Which pressure gives InCu4Bi (P-6m2) the wanted volume per atom

The target is a volume per atom of 14.994 Å³ for InCu4Bi (P-6m2), within 0.090 Å³, and the setting to find is the pressure. The runs used r2SCAN in VASP. Settings other than 0, 4, 8 and 12 GPa cannot be run.

I started at 0 GPa, which gives 16.665 Å³. The value so far is too high. Since pressure lowers the volume per atom, the next run was 8 GPa, which gave 15.404 Å³. From a straight line through the last two points, the target falls at about 10.6 GPa. At 12 GPa, the nearest setting, the result is 14.960 Å³. That is close enough to 14.994 Å³, so no further runs are needed.